For WMoSe2S2 (Pm), we are looking for the biaxial strain in the (001) plane that gives a mean nearest-neighbour distance of 2.441 Å within 0.001 Å. Each run is a MACE-MPA-0+D3(BJ) calculation in MACE. For now, the set of settings we can run is limited to -1.5, 0, +1.5 and +3 %.

First up is the run at 0 %, which gives 2.448 Å.

Our current value is too high, and stretching a crystal usually moves its atoms apart. That tells us which side to search, so the next setting was -1.5 %, giving 2.441 Å.

We are now within the tolerance of the target, so no further runs are needed. In total the search took two runs.